**Lattice parameter a of K3Sb (P6_3/mmc) as a function of pressure**

Which pressure gives K3Sb (P6_3/mmc) a lattice parameter a of 5.76 Å within 0.02 Å? Calculations with vdW-DF-cx in SIESTA 5.4.2 answer this. Only 0, 1.5, 3 and 4.5 GPa can be used as settings for the runs.

The first run, at 0 GPa, gives 6.05 Å.
The current value is too high. It is known that pressure usually shortens the lattice parameters. Accordingly, 3 GPa comes next and yields 5.75 Å.
This is within the tolerance, so the search ends after two runs.
Between the runs, interpolation gives about 2.90 GPa for exactly 5.76 Å.